This search goes through 12 crystals that contain tin one at a time, calculating the elastic constant C44 with LDA in VASP, until one reaches 62.98 GPa within 4.00 GPa.

For each candidate, the volume per atom from earlier calculations is as follows:

| candidate | structure | volume per atom (Å³) |
|---|---|---|
| SnPbBi2O6 | R3 | 15.1 |
| GeSn | wurtzite | 27.7 |
| MgSnN2 | R3m | 13.7 |
| Si5Sn | I-4m2 | 21.9 |
| Cs2SnPbI6 | P4/m | 44.1 |
| BaCaSn2O6 | P4/mmm | 13.2 |
| TiSnPb2O6 | P4/mmm | 12.5 |
| LiPd2Sn | Heusler | 14.9 |
| SrTi2SnO6 | Fm-3m | 11.6 |
| SnSiO4 | I4_1md | 9.8 |
| AgSn2 | fluorite | 24.1 |
| PtSn2 | fluorite | 22.1 |

For crystals that contain tin, earlier results show that a larger volume per atom mostly goes with a lower elastic constant C44. The choice of candidate follows this.

Starting with AgSn2, we obtain 1.03 GPa.

The value is too low, so the next candidate, SnSiO4, has a smaller volume per atom (9.8 Å³). It yields 123.18 GPa.

From the last two runs, a linear estimate points to a volume per atom of about 16.8 Å³. SnPbBi2O6, with 15.1 Å³, is closest among the rest and yields 29.17 GPa.

Linearly, the target should lie at a volume per atom of about 13.2 Å³. The nearest remaining crystal is BaCaSn2O6 (13.2 Å³), which gives 73.40 GPa.

That is too high, so next is a crystal with a larger volume per atom: LiPd2Sn, at 14.9 Å³. It gives 64.72 GPa.

So this is the one, and the search is complete after five runs.